The pressure is varied until the volume per atom of Zn4AgPd3 (R-3m) comes to 14.22 Å³, within 0.03 Å³. The runs use PBEsol in VASP. The available settings are 0, 2, 4 and 6 GPa, and no others can be run.

At 0 GPa, the first value is 14.41 Å³. The current result is too high, and pressure lowers the volume per atom. The search therefore continues with 4 GPa, which gives 14.04 Å³.

Drawing a straight line through the last two results puts the target near 2.1 GPa. The next run is at 2 GPa, the nearest setting available, and gives 14.22 Å³. That lies within the tolerance around the target of 14.22 Å³. The search stops here.

All runs are collected here in the order they were carried out.

| pressure (GPa) | volume per atom (Å³) |
|---|---|
| 0 | 14.41 |
| 4 | 14.04 |
| 2 | 14.22 |